## Biaxial strain in the plane normal to [001] as a control on the volume per atom of Sn (diamond)

At which biaxial strain in the plane normal to [001] would the volume per atom of Sn (diamond) come to 34.65 Å³, within 0.05 Å³? We answered this with PBEsol runs in the unnamed code. Only the settings -1, -0.5, 0, +1.5 and +2 % were accessible to the calculations.

At 0 %, the first result was 34.97 Å³. -0.5 % came next and gave 34.80 Å³. It was chosen because the value had been too high and stretching a crystal usually gives it more volume. From a straight line through the last two points, the target lay at about -0.94 %. The run at -1 %, the nearest setting, gave 34.63 Å³. The value was within the tolerance, which ended the search.